For KMgF3 (cubic perovskite), the biaxial strain in the (001) plane was sought at which the minimum direct gap equalled 11.865 eV to within 0.020 eV. The runs used G0W0@PBE in ABINIT. All structures used here had been relaxed beforehand with PBEsol. The set of settings at which runs could be made was restricted to -1.6, -0.8, 0, +0.8 and +1.6 %.

A first calculation was made at 0 %. The result was 11.688 eV. The result was too low. With only one point, the direction was unknown, so -0.8 % was tried next, and it gave 11.768 eV. Following a straight line through the last two points, the target was expected at about -1.77 %. The next run, at -1.6 %, gave 11.866 eV. The result lay close enough to the target of 11.865 eV, so the search stopped here.